Goal: the pressure at which ZrN (rock salt) has an entropy at 298 K of 19.0 J/(K·mol of atoms), within 0.1 J/(K·mol of atoms). Calculations with PBEsol in Quantum ESPRESSO. Choice of setting is restricted to 0, 2.5, 5 and 10 GPa.

Start at 10 GPa, giving 17.8 J/(K·mol of atoms). Value too low at the extreme setting of the first run. That leaves settings on one side only. Next: 5 GPa, giving 18.3 J/(K·mol of atoms). The last two points, joined by a straight line, give about −2.0 GPa. Closest available is 0 GPa, giving 19.0 J/(K·mol of atoms). The target of 19.0 J/(K·mol of atoms) is met within tolerance, so the search stops here.